# Determination of the pressure that gave ZrHfO4 (P-4m2) the wanted lattice parameter c

The task was to find the pressure at which the lattice parameter c of ZrHfO4 (P-4m2) reached 5.197 Å, within 0.004 Å. This was determined with PBE calculations in VASP. The available runs covered 0, 2, 4 and 6 GPa, and nothing in between or beyond.

At 0 GPa, the initial run yielded 5.255 Å.

It was known that pressure usually shortens the lattice parameters. As the current value was too high, the search moved to 4 GPa, which gave 5.195 Å. The tolerance was met, and the search ended here.